Which thickness of a film with (10-10) faces brings the surface energy of PtTe2 (CdI2 type) to 0.537 J/m² within 0.010 J/m²? PBEsol runs in GPAW with local orbitals decide it. Only 3.5, 7, 10.5 and 14 Å are available as settings.

At 14 Å the result is 0.809 J/m². With the first run at an end of the range and its value too high, only one direction is left. Running 10.5 Å gives 0.792 J/m². Not yet there, so further on to 3.5 Å: 0.535 J/m². The target of 0.537 J/m² is met within tolerance, so the search stops here.